Problem: at which pressure does the density of SrVInO4 (I4mm) reach 5.84 g/cm³, to within 0.02 g/cm³? We answer this with PET-OMat-S calculations in UPET. Keep in mind that calculations are available only at 0, 2.5, 5 and 7.5 GPa, so the answer has to be one of these settings.

The first run, at 0 GPa, gives 5.63 g/cm³.

So far the result is too low. Recall that pressure raises the density. Following that, we try 5 GPa next and obtain 5.84 g/cm³. This is within the tolerance, so the search stops here.